Finding a target band gap among crystals with the wurtzite structure

Which of 13 crystals with the wurtzite structure has a band gap of 5.140 eV, within 0.090 eV? This is answered by calculating the band gap of one candidate at a time, with AM05 in SIESTA 5.4.2. Previous calculations provide the volume per atom of each candidate. They are summarised in the table below.

```
candidate  volume per atom (Å³)
CuI                        27.4
BiSb                       41.4
InSb                       35.4
CdO                        16.4
AlAs                       23.3
SiC                        10.5
ZnO                        11.8
CdSe                       29.0
InP                        25.9
HgS                        26.0
SiGe                       21.7
BN                          5.9
GaSb                       29.2
```

Within crystals with the wurtzite structure, previous results show an opposite trend between the two properties: as the volume per atom increases, the band gap mostly decreases. The next candidate is chosen with this in mind.

The first candidate is CdO, and its band gap comes out as 0.000 eV. To bring the result up, the search picks a crystal with a smaller volume per atom: BN (5.9 Å³). It gives 5.112 eV. This is the crystal that was looked for, found after two runs.